At which pressure does the density of Nb2Mo2CN3 (P3m1) come to 8.54 g/cm³, within 0.01 g/cm³? Calculations with r2SCAN in VASP answer this. For this exercise, the available settings are limited to 0, 1.5, 3, 4.5 and 6 GPa.

The first run, at 0 GPa, gives 8.43 g/cm³. So far the result is too low, and it is known that pressure raises the density. The search therefore continues with 3 GPa and obtains 8.51 g/cm³.

Drawing a straight line through the last two results gives an estimate of about 4.1 GPa. We run at 4.5 GPa, the nearest available setting, and get 8.54 g/cm³. The target of 8.54 g/cm³ is now met within the tolerance, and the search is complete.